Which biaxial strain in its plane brings the electron affinity of Sb2Se3 (single layer) to 4.623 eV, within 0.020 eV? PBE calculations in VASP are made at several settings to find out. Runs are available only at -2, -1, 0, +1 and +2 %.

A first calculation at +1 % yields 4.542 eV.

This is too low, and one run does not show which way to go. A second run at +2 % gives 4.612 eV.

This is within the tolerance. The search ends after two runs.